The search varies the share of Se replaced by S until the maximum zone-centre vibration frequency of GeSe (single layer) matches 263.14 cm⁻¹ within 10.00 cm⁻¹, using PBE in GPAW 26.7.0. Only the settings 0, 25, 50, 75 and 100 % are available for this search.

Starting at 75 %, the calculation gives 321.02 cm⁻¹. That exceeds the target. To learn which way to go, a second run at 25 % follows and returns 292.42 cm⁻¹. The last step moved the right way but not far enough, so the next run goes further, to 0 %. It gives 235.33 cm⁻¹. The search ends without a match. The results for 0 % and 25 %, two adjacent settings, enclose 263.14 cm⁻¹ but both miss the tolerance. Of the two, 0 % comes closest with 235.33 cm⁻¹. Interpolating linearly between them gives an estimate of about 12 %.

The table that follows collects the runs described above in chronological order.

```
share replaced (%)	max. vibration at Γ (cm⁻¹)
75	321.02
25	292.42
0	235.33
```